**The biaxial strain in the (110) plane at which Pd (fcc) reaches a target mean nearest-neighbour distance**

The aim is to find the biaxial strain in the (110) plane at which the mean nearest-neighbour distance of Pd (fcc) reaches 2.69 Å, to within 0.01 Å. The mean nearest-neighbour distance is calculated with PBEsol in GPAW. Calculations are available only at the following settings: -3, -2, -1 and 0 %.

The first run, at 0 %, gives 2.74 Å.

As the result to date is too high, and because stretching a crystal usually moves its atoms apart, the search moves to -2 %. This gives 2.69 Å.

This is within the tolerance, and the search ends after two runs.